**A crystal with a chosen work function among films that contain silicon**

Target: a work function of 4.18 eV, within 0.04 eV. The candidates are 13 films that contain silicon. Their work function is calculated one by one with PBE in the unnamed plane-wave code.

The table below shows the mean nearest-neighbour distance for each candidate. These values come from earlier calculations.

```
candidate,crystal structure,film,mean nearest-neighbour distance (Å)
Si3GeC2(100),I-4m2,9.8 Å,1.97
Ti5Cu2Si3(010),–,"9 Å, Cu at the surface",2.47
Y2AlSi2(100),Immm,6.1 Å,2.70
SiGe2Pb3C6(10-10),P31m,15.6 Å,2.01
SiGe2Pb(11-20),R3m,10.6 Å,2.51
Ni2SiGe(010),P2_1/m,5.1 Å,2.28
TaSi2(0001),P6_222,13.2 Å,2.59
CaSi2(11-20),R-3m,5.8 Å,2.57
Al4SiC2(11-20),R-3m,5.3 Å,2.04
NiPtSiGe(010),P2_1/m,7.2 Å,2.33
VNi2Pd2Si2Ge(010),–,"12 Å, V at the surface",2.39
LaZnNiSi(100),Cmmm,4.2 Å,2.51
Si2GeSn(110),P4/mmm,10.9 Å,2.64
```

The candidates are films that contain silicon. For such films that contain silicon, earlier results link a larger mean nearest-neighbour distance with a smaller work function in most cases. The choice relies on this link.

First candidate: VNi2Pd2Si2Ge(010). The calculation gives 3.81 eV. This lies below the target. The search moves to a smaller mean nearest-neighbour distance. The candidate is Al4SiC2(11-20) (2.04 Å), and it gives 4.20 eV. This is the crystal sought. The search is complete.